### Which of the crystals of space group I4/mcm that contain tellurium has the wanted formation energy

Which of these 13 crystals of space group I4/mcm that contain tellurium reaches a formation energy of −0.24 eV/atom? A miss of up to 0.03 eV/atom is allowed. We compute the formation energy of one candidate after another, using PBE in VASP 6.6.1.

Earlier calculations give the mean nearest-neighbour distance of each candidate. They are listed below.

```
candidate,mean nearest-neighbour distance (Å)
InTlTe2,3.06
AlAuTe2,2.80
InAuTe2,3.00
LiInTe2,3.00
NaInTe2,3.03
ZnSnTe2,3.06
KInTe2,3.08
GaAuTe2,2.86
GaTlTe2,2.88
RbInTe2,3.09
InTe,3.05
GaTe,2.85
CdPbTe2,3.05
```

Among crystals of space group I4/mcm that contain tellurium, a larger mean nearest-neighbour distance mostly goes with a lower formation energy. We use this to choose the next candidate.

1. We begin with InTe. It gives −0.29 eV/atom.
2. The value falls short. We choose NaInTe2 next, since its mean nearest-neighbour distance, 3.03 Å, is smaller. It gives −0.58 eV/atom.
3. This goes the wrong way. NaInTe2 breaks the rule of thumb, which shows that the mean nearest-neighbour distance alone does not decide. The search continues. A smaller mean nearest-neighbour distance should bring the value up. So we try GaTlTe2, at 2.88 Å. The result is −0.37 eV/atom.
4. That is too low. So we pick a crystal with a smaller mean nearest-neighbour distance: GaTe, whose mean nearest-neighbour distance is 2.85 Å. It gives −0.23 eV/atom.

This is the crystal we were looking for.